The maximum atomic spin moment of films with (001) faces: a targeted screening

This search looks among 14 films with (001) faces for one whose maximum atomic spin moment is 4.073 μB within 0.100 μB, calculating candidates one by one with PBE in FLEUR. The candidates and their densities of states near the Fermi level, known from earlier calculations, are listed below.

```
candidate        crystal structure                     film  DOS within 0.2 eV of the Fermi level (states/eV per atom)
Mn2Cd3(001)                      –  11 Å, Mn at the surface                                                       0.80
FeCo2Ni2Pd(001)                  –  12 Å, Pd at the surface                                                       1.04
Fe2Ni(001)                  I4/mmm                    5.6 Å                                                       1.03
VO2(001)                  P4_2/mnm                    7.1 Å                                                       0.45
Mn2Fe2Ni(001)                    –   7 Å, Mn at the surface                                                       0.87
CrTe(001)                rock salt                   11.4 Å                                                       0.53
FeCo2Ni2Ru(001)                  –  12 Å, Ru at the surface                                                       1.26
CoRh2(001)                       –  12 Å, Co at the surface                                                       1.43
Ni2AgAu2(001)                    –   7 Å, Ni at the surface                                                       1.28
FeCo(001)                     Imma                   16.1 Å                                                       0.75
Fe4Ni(001)                  I4/mmm                   21.3 Å                                                       1.03
Co(001)                        fcc                   12.3 Å                                                       1.15
AlCo2Ru2(001)                    –   7 Å, Co at the surface                                                       1.53
Ag3Ir2(001)                      –  10 Å, Ir at the surface                                                       1.10
```

Earlier results for films with (001) faces show that those with a higher density of states near the Fermi level mostly have a smaller maximum atomic spin moment, and this guided the choice of candidates.

The first candidate is AlCo2Ru2(001), whose maximum atomic spin moment comes out as 2.111 μB. The value falls short of the target, so the next candidate has a lower density of states near the Fermi level. This is Fe4Ni(001), with 1.03 states/eV per atom, and it gives 2.876 μB. With the result too low, the search moves to Mn2Cd3(001), whose density of states near the Fermi level of 0.80 states/eV per atom is lower, and obtains 4.076 μB. Since this result lies within the tolerance, the crystal is the one sought, and no further candidates were needed.